This search goes through 13 crystals with the cubic perovskite structure that contain oxygen, calculating one volume per atom at a time with PET-OMat-S in UPET, until one comes within 0.20 Å³ of 10.20 Å³. The following table shows the known mean atomic mass of each candidate.

| candidate | mean atomic mass (u) |
|---|---|
| BaTiO3 | 47 |
| LaTiO3 | 47 |
| NdAlO3 | 44 |
| AgSbO3 | 56 |
| SrSiO3 | 33 |
| RuBiO3 | 72 |
| SnPbO3 | 75 |
| VPbO3 | 61 |
| NdNiO3 | 50 |
| SrSnO3 | 51 |
| SmNiO3 | 51 |
| NaTaO3 | 50 |
| ScAlO3 | 24 |

We can narrow the search with a trend seen in earlier results for crystals with the cubic perovskite structure that contain oxygen: those with a higher mean atomic mass mostly also have a larger volume per atom.

The first candidate is NaTaO3, with a volume per atom of 12.60 Å³. That is too high. Moving to a lower mean atomic mass, we take ScAlO3, whose mean atomic mass is 24 u. Its result is 9.69 Å³. From a linear estimate, a mean atomic mass of about 29 u should hit the target. Of the remaining crystals, SrSiO3 is closest at 33 u, and its result is 10.09 Å³. The result for SrSiO3 is 10.09 Å³, which meets the target. This ends the search.